Calculations with PBEsol in VASP 6.6.1 are used to find the pressure that brings the entropy at 298 K of CaMg2Sb2 (P-3m1) to 32.0 J/(K·mol of atoms), within 0.2 J/(K·mol of atoms). Calculations can be done at 0, 2, 4, 6 and 8 GPa and at no other setting.

The search begins at 2 GPa, with a result of 34.6 J/(K·mol of atoms). The value is too high. Since a single run does not show the direction, a second one follows at 4 GPa and gives 33.6 J/(K·mol of atoms). A straight line through the last two runs reaches the target at about 7.2 GPa. The nearest setting available is 8 GPa, which gives 32.0 J/(K·mol of atoms). The result lies close enough to 32.0 J/(K·mol of atoms), so the search stops after three runs.